I look for the biaxial strain in the (001) plane at which the volume per atom of AlCu2BS4 (I-4) comes to 16.26 Å³, within 0.02 Å³, using r2SCAN in the unnamed plane-wave code. Runs were possible only at -0.8, 0, +0.8 and +1.6 %, so the answer is limited to these settings.

At 0 %, the first result is 16.15 Å³.

Because stretching a crystal usually gives it more volume and the current value is too low, the next setting to try is +1.6 %. It gives 16.38 Å³.

A linear estimate gives about +0.77 %. The nearest setting to that is +0.8 %, where the result is 16.27 Å³.

With this, the search is done. The result is within the tolerance, and it took three runs.